For Cu3Ag3Sn2 (Pm), I searched for the biaxial strain in the (001) plane that gives a volume per atom of 16.066 Å³, within 0.004 Å³. The runs used PBEsol in the unnamed plane-wave code. The settings available to me are -0.75, 0, +0.75 and +1.5 %, and nothing in between.

At 0 %, the first result is 16.110 Å³. The current value is too high. The relevant fact here is that stretching a crystal usually gives it more volume. Following it, the next setting is -0.75 %. That run gives 16.068 Å³. That is close enough to the target of 16.066 Å³, and I stopped there.